For LiBr (wurtzite), which pressure brings the mean nearest-neighbour distance to 2.49 Å, within 0.01 Å? We calculate it with PET-OMat-S, using UPET. Any run has to use one of 0, 1.5, 3 and 4.5 GPa. Settings in between are not available.

The first calculation is at 0 GPa, and it gives 2.55 Å.

The current value is too high, and pressure usually brings the atoms closer together. So the next run uses 1.5 GPa. The result is 2.49 Å. That lands within the tolerance around the target 2.49 Å, and we stop.